The mean nearest-neighbour distance of PbTe (rock salt) as a function of share of Te replaced by S

For PbTe (rock salt), we seek the share of Te replaced by S giving a mean nearest-neighbour distance of 3.1509 Å, with a tolerance of 0.0100 Å, from PW91 calculations carried out in GPAW 26.7.0. Calculations are available only at 0, 25, 50, 75 and 100 %.

The first run, at 25 %, gives 3.2172 Å. This is above the target, and a single run does not show which way to move, so a second run is made at 75 %. It gives 3.0814 Å. The linear estimate from the last two runs places the target near 49 %. We run at 50 %, the closest available setting, and obtain 3.1515 Å. This result lies within the tolerance, which ends the search after three runs.